## Setting the strain along [0001] under uniaxial stress to reach a chosen uniaxial stress in CdHgTeSe (R3m)

At which strain along [0001] under uniaxial stress does the uniaxial stress of CdHgTeSe (R3m) come to -0.54 GPa? We accept results within 0.05 GPa. The calculations use PBEsol in the unnamed code. Only the following settings are possible for the runs: -1, -0.5, +0.5 and +1 %.

We start at +0.5 %. The result is 0.28 GPa.
The value so far is too high. We know that more stretching needs more tensile stress. So the next run used -1 %. It gave -0.54 GPa.
That is close enough to the target of -0.54 GPa. The search stops here.